The question for WSeS (P-6m2) is this: at which biaxial strain in the (0001) plane does its minimum direct gap come to 0.92 eV, within 0.01 eV? Calculations with optB88-vdW in CP2K will tell us. All crystal structures had first been relaxed with r2SCAN+D3(BJ), and the calculations were then carried out on those structures. In answering this, we are restricted to the settings at which a run can be made, namely -1, -0.5, 0, +0.5 and +1 %.

The first run, at 0 %, gives 0.83 eV.

We are below the target and need a second point to see which way to go. At +1 % the calculation gives 0.70 eV.

If we draw a straight line through the last two results, it meets the target at roughly -0.69 %. We therefore run at -0.5 %, the closest setting available, and obtain 0.90 eV.

Since the last step helped but did not reach the target, we go further, to -1 %, where the calculation gives 0.97 eV.

The target of 0.92 eV falls between the results for -1 % and -0.5 %, two adjacent settings, and neither is close enough to count. We therefore report the closer one, -0.5 %, with 0.90 eV, and note that a linear estimate puts the target at about -0.64 %.